## Choice of biaxial strain in the (0001) plane for a target strain normal to the plane in Ba4Ta2O9 (P6_3/m)

I ask at which biaxial strain in the (0001) plane the strain normal to the plane of Ba4Ta2O9 (P6_3/m) reaches -1.4 %, within 0.3 %, and answer it with r2SCAN calculations in the unnamed code. For this question I am restricted to runs at -2.4, -1.2, +1.2 and +2.4 %.

The run at -1.2 % comes first and gives 1.3 %.

The value so far is too high. Since a crystal that is stretched in a plane usually gets thinner across it, I move to +1.2 %, which gives -1.4 %. This result lies close enough to -1.4 %, and the search ends after two runs.